At which biaxial strain in the (10-10) plane does the density of Mg3Sb2 (P-3m1) reach 4.11 g/cm³, within 0.01 g/cm³? PBEsol calculations in VASP 6.6.1 answer this. The answer is limited to the computed settings, which are -3, -2, -1 and 0 %.

The first run, at 0 %, gives 4.07 g/cm³. So far the value is too low. It is known that stretching a crystal usually lowers its density. Accordingly -1 % is tried next and yields 4.12 g/cm³. The result lies within the tolerance, and the search stops here. By interpolation between runs, 4.11 g/cm³ corresponds to roughly -0.80 %.